# Finding a wanted work function among single layers that contain bromine

I sought, among 9 single layers that contain bromine, a crystal with a work function of 4.7 eV within 0.1 eV. The work function was computed with LDA in CP2K, one candidate at a time.

I begin with the mean nearest-neighbour distance of the candidates, known from earlier calculations and given in the table below.

```json
[
  {"candidate": "ZrTiP2Br2", "mean nearest-neighbour distance (Å)": 2.474},
  {"candidate": "CoSBr", "mean nearest-neighbour distance (Å)": 2.251},
  {"candidate": "NiSBr", "mean nearest-neighbour distance (Å)": 2.265},
  {"candidate": "ZrTiBi2Br2", "mean nearest-neighbour distance (Å)": 2.698},
  {"candidate": "ZrTiBr2", "mean nearest-neighbour distance (Å)": 2.653},
  {"candidate": "LaBr2", "mean nearest-neighbour distance (Å)": 2.998},
  {"candidate": "TiBrO", "mean nearest-neighbour distance (Å)": 2.178},
  {"candidate": "ZrTiSb2Br2", "mean nearest-neighbour distance (Å)": 2.668},
  {"candidate": "ZrTiAs2Br2", "mean nearest-neighbour distance (Å)": 2.543}
]
```

To choose among the candidates, I rely on a trend seen in earlier results for single layers that contain bromine: where the mean nearest-neighbour distance is larger, the work function is mostly smaller.

For ZrTiP2Br2, the first candidate, I obtain 5.4 eV. This is too high, so I turned to a crystal with a larger mean nearest-neighbour distance: LaBr2, whose mean nearest-neighbour distance is 2.998 Å. It gives 4.5 eV. This is too low, so I turned to a crystal with a smaller mean nearest-neighbour distance: ZrTiBi2Br2, whose mean nearest-neighbour distance is 2.698 Å. It gives 4.7 eV. That matches the target of 4.7 eV, and the search among the crystals is complete.